For Si (diamond), the aim is an ionisation energy of 5.07 eV within 0.01 eV. The thickness of a hydrogen-capped film with (111) faces is varied, and each setting is calculated with HSE06@PBE in GPAW. Structural relaxation had been done separately, with PBEsol, prior to the calculations reported here. The calculations are restricted to the following settings: 6.3, 9.4, 12.6 and 15.7 Å.

The initial setting is 6.3 Å, and it gives 5.27 eV.
With the first run at the extreme setting and its value too high, there is no room to move outward. The search proceeds with 9.4 Å and obtains 5.16 eV.
Since the result is closer but still short of the target, we continue to 15.7 Å, which yields 5.07 eV.
The result is close enough to the target of 5.07 eV, and the search stops after three runs.